The task: find which of 11 crystals of space group C2/m reaches a mean nearest-neighbour distance of 2.5419 Å, within 0.0400 Å, calculating one candidate at a time with BEEF-vdW in VASP.

The mean atomic mass of each candidate is already known:

| candidate | mean atomic mass (u) |
|---|---|
| Al4CoCu | 38.4 |
| Zn6Se5S | 68.3 |
| Mg2ZnC3N6 | 19.5 |
| Y2Si2O7 | 31.5 |
| Zn6SeS5 | 52.6 |
| FeRu5Sn6 | 106.1 |
| Y2Si2S7 | 41.7 |
| VP2 | 37.6 |
| Y2Si2Se7 | 71.5 |
| Ni2Pt2W | 138.3 |
| Al4NiCu | 38.4 |

The choice is guided by earlier results for crystals of space group C2/m: where the mean atomic mass is higher, the mean nearest-neighbour distance is mostly larger as well.

1. The first candidate is Zn6Se5S, with a mean nearest-neighbour distance of 2.6306 Å.
2. The value is too high, so Zn6SeS5 is tried next for its lower mean atomic mass of 52.6 u. It gives 2.5271 Å.

This crystal is the one looked for, found after two runs.